# Finding the biaxial strain in the (0001) plane that gives Cd2TeSe (R3m) a chosen in-plane stress

For Cd2TeSe (R3m), we look for the biaxial strain in the (0001) plane at which the in-plane stress comes to -1.5 GPa, within 0.1 GPa. Each run is a calculation with PBE in the unnamed code. Calculations are available only at the following settings: -2, -1, +1 and +2 %.

The first run, at +2 %, gives 1.3 GPa.

The value so far is too high. Since more stretching needs more tensile stress, the next setting should lie on the side this indicates, so we try -1 %. It gives -0.7 GPa.

A linear estimate from the last two runs puts the target at about -2.2 %. The nearest setting we can use is -2 %, and it gives -1.5 GPa.

The result lies within the tolerance, so no further runs are needed.

The following table gathers every run from this section, in the order in which it was performed.

```
strain (%)	in-plane stress (GPa)
2	1.3
-1	-0.7
-2	-1.5
```